This search targets a change in volume per atom of 3.64 %, within 0.10 %, among 13 bismuth-doped crystals. Each candidate is calculated separately with HISS in the unnamed code.

The candidates and their distance to the site's neighbours, as obtained in earlier calculations, are:

```
candidate    crystal structure                      defect  mean distance to neighbours (Å)
MoP                    WC type  Bi-doped, cell of 36 atoms                           2.6450
ScInTe2                    R3m  Bi-doped, cell of 28 atoms                           3.0305
BaZnPdSb2               P4/nmm  Bi-doped, cell of 30 atoms                           2.8390
HfC                  rock salt  Bi-doped, cell of 32 atoms                           2.3754
Mo3Sn                    Pm-3n  Bi-doped, cell of 32 atoms                           2.8538
Cu3AsSe4                 I-42m  Bi-doped, cell of 32 atoms                           2.5939
Mg2SiO4                  P-3m1  Bi-doped, cell of 42 atoms                           2.0654
CuAgHgSiSe4                I-4  Bi-doped, cell of 32 atoms                           2.8322
Y2Si2O7                 P2_1/m  Bi-doped, cell of 44 atoms                           2.0500
La2MgGeO6                  R-3  Bi-doped, cell of 70 atoms                           2.1246
Al                         fcc  Bi-doped, cell of 36 atoms                           2.9917
CaSiO3        cubic perovskite  Bi-doped, cell of 40 atoms                           2.0282
Ag3AsS4                 Pmn2_1  Bi-doped, cell of 32 atoms                           2.4336
```

Among bismuth-doped crystals, previous calculations indicate that those with a larger distance to the site's neighbours tend to have a smaller change in volume per atom. The search uses this trend.

The search begins with Bi-doped HfC. Its calculated change in volume per atom is 1.18 %. The value is too low. Next comes Bi-doped CaSiO3, with a smaller distance to the site's neighbours of 2.0282 Å, giving 8.87 %. Since the value lies above the target, we choose Bi-doped Mg2SiO4, a crystal with a larger distance to the site's neighbours (2.0654 Å). It returns 3.74 %. The search concludes with this crystal, which matches the target.